Which of 9 crystals that contain fluorine has a lattice thermal conductivity at 300 K of 7.6 W/(m K), within 0.2 W/(m K)? The lattice thermal conductivity at 300 K is calculated for one candidate at a time, with PET-OMAD-S in UPET. We start from known values of the transverse speed of sound. Earlier calculations give them for all candidates, as listed below.

| candidate | transverse speed of sound (km/s) |
|---|---|
| KMgF3 (cubic perovskite) | 3.824 |
| SrF2 (fluorite) | 2.848 |
| CdF2 (fluorite) | 2.111 |
| GaF3 (R-3c) | 3.155 |
| CaF2 (fluorite) | 3.651 |
| Ca3CdF8 (Pm-3m) | 3.069 |
| CaCd3F8 (Pm-3m) | 2.356 |
| CaCdF4 (P4/mmm) | 2.661 |
| NaF (rock salt) | 3.356 |

Earlier results for crystals that contain fluorine show a trend. Those with a higher transverse speed of sound mostly have a higher lattice thermal conductivity at 300 K. We use this to guide the choice.

NaF is the first candidate. It gives 12.6 W/(m K). The result is above the target. The next choice is CaCd3F8, with a lower transverse speed of sound of 2.356 km/s. It gives 3.0 W/(m K). The last two results, on a straight line, put the target near 2.835 km/s in transverse speed of sound. The nearest remaining candidate, SrF2 (2.848 km/s), gives 7.6 W/(m K). This is the crystal we were looking for. No more candidates are needed.